At which biaxial strain in the (001) plane does the density of states near the Fermi level of WMoO5 (Amm2) reach 0.49 states/eV per atom, within 0.01 states/eV per atom? We answer this with PBEsol calculations in VASP. Runs can be performed at 0, +1.2, +2.4 and +3.6 %, but not at any intermediate setting.

Starting at 0 %, we obtain 0.30 states/eV per atom. A value that is too low at an end setting leaves only one direction open. Moving that way, we try +1.2 % next and find 0.35 states/eV per atom. A linear estimate from the last two results points to about +4.6 %, so we run at +3.6 % and obtain 0.49 states/eV per atom. This is within the tolerance, so the search ends here after three runs.